The question is at which strain along [010] under uniaxial stress the maximum zone-centre phonon frequency without LO shift of FeTe2 (Pnnm) reaches 277.6 cm⁻¹, within 1.0 cm⁻¹. We answer it with PET-OMat-S calculations in UPET. Only the settings -3, -2, -1 and 0 % can be used here, so any value in between has to be judged from these runs.

The first run, at −2 %, gives 271.5 cm⁻¹.

Since the value is too low and one run says nothing about direction, we add a run at −3 %, which yields 277.2 cm⁻¹.

This falls inside the tolerance, so no further runs are needed. In total the search took two runs.